My aim was a crystal with a minimum direct gap of 1.61 eV, within 0.10 eV, chosen from 10 crystals of four elements. I calculated each candidate's minimum direct gap in turn with PBE in VASP.

Earlier calculations already give the mean nearest-neighbour distance of each candidate, and I have collected them in the table below.

<table>
<tr><th>candidate</th><th>mean nearest-neighbour distance (Å)</th></tr>
<tr><td>LaAl2BiO6 (I-42m)</td><td>2.04</td></tr>
<tr><td>YAlGaN3 (Imm2)</td><td>2.10</td></tr>
<tr><td>LaAl2SbO6 (R32)</td><td>2.01</td></tr>
<tr><td>NaLiAs2F12 (R-3m)</td><td>1.82</td></tr>
<tr><td>MgZn5Hg2Te8 (P3m1)</td><td>2.72</td></tr>
<tr><td>Al2Ga2InSb5 (Cm)</td><td>2.71</td></tr>
<tr><td>NaHf2BiO6 (P4mm)</td><td>2.12</td></tr>
<tr><td>MgHgTeSe (P3m1)</td><td>2.72</td></tr>
<tr><td>La3Sn2N3O4 (Immm)</td><td>2.22</td></tr>
<tr><td>Li4CuAgSb2 (R3m)</td><td>2.77</td></tr>
</table>

Earlier results offer a useful hint for crystals of four elements. Those with a larger mean nearest-neighbour distance mostly have a smaller minimum direct gap, so I chose with that in mind.

First up is MgHgTeSe, with a minimum direct gap of 0.24 eV. That is too low, so next comes a crystal with a smaller mean nearest-neighbour distance: La3Sn2N3O4, with 2.22 Å. It gives 1.67 eV. This is the crystal I was looking for, and the search ends after two runs.